A crystal with an elastic constant C12 of 185 GPa within 6 GPa is sought among 8 crystals of space group R-3 that contain niobium. The calculations, performed one candidate at a time, employ SevenNet-0 in SevenNet. Earlier calculations provide the mean nearest-neighbour distance for every candidate, as summarised in the following table.

| candidate | mean nearest-neighbour distance (Å) |
|---|---|
| NbCo10Mo | 2.4958 |
| TaNbAg2O6 | 2.1001 |
| Li2NbBiO6 | 2.0093 |
| Nb3RuO8 | 2.0516 |
| Li2NbVO6 | 1.9334 |
| LaNbSn2O6 | 2.1452 |
| Na2TaNbO6 | 2.0864 |
| Li2TaNbO6 | 2.0058 |

The choice of the next candidate is informed by earlier results for crystals of space group R-3 that contain niobium, in which the elastic constant C12 tends to be higher where the mean nearest-neighbour distance is larger. For the first candidate, Na2TaNbO6, the calculation yields 79 GPa. The result being too low, the search proceeds to NbCo10Mo, whose mean nearest-neighbour distance of 2.4958 Å is larger. It returns 192 GPa. The result being too high, the search proceeds to LaNbSn2O6, whose mean nearest-neighbour distance of 2.1452 Å is smaller. It returns 99 GPa. The search ends without a crystal meeting the target of 185 GPa. Given the computed values and the selection rule, a suitable crystal should have a mean nearest-neighbour distance in the range 2.1452 Å to 2.4958 Å, yet no untried candidate lies in that range. The nearest value, 192 GPa, was obtained for NbCo10Mo.